For S (P3_121), the biaxial strain in the (0001) plane that gives a volume per atom of 25.6 Å³, within 0.1 Å³, is sought with r2SCAN+D4 calculations in VASP 6.6.1. The search is limited to runs at 0, +0.75, +1.5 and +2.25 %.

At 0 %, the result is 25.3 Å³. The value so far is too low. Since stretching a crystal usually gives it more volume, the next run uses +0.75 %, which gives 25.6 Å³. This is within tolerance of the target, 25.6 Å³, and the search ends after two runs.